Task: find the pressure at which CoSi2 (fluorite) has a mean nearest-neighbour distance of 2.280 Å ± 0.002 Å, using r2SCAN in the unnamed plane-wave code. Calculations are limited to the settings 0, 3, 6 and 12 GPa.

Starting point: 0 GPa, giving 2.301 Å.

The value so far is too high. Since pressure usually brings the atoms closer together, the next setting is 6 GPa, which gives 2.280 Å. The result is close enough to 2.280 Å, and the search ends here.